For LiNbO3 (R-3), the thickness of a film with (0001) faces is sought that gives a band gap of 4.443 eV to within 0.002 eV. Each setting is evaluated with r2SCAN in the unnamed code. Runs can be carried out at 4.7, 9.5, 14.2 and 18.9 Å, and at no other settings.

For the first run, at 18.9 Å, the value obtained is 4.438 eV.

Because the opening run at the extreme end of the range already produced a value below the target, the search could move in one direction only. At 14.2 Å the result was 4.442 eV. That value is acceptable, and the search is complete.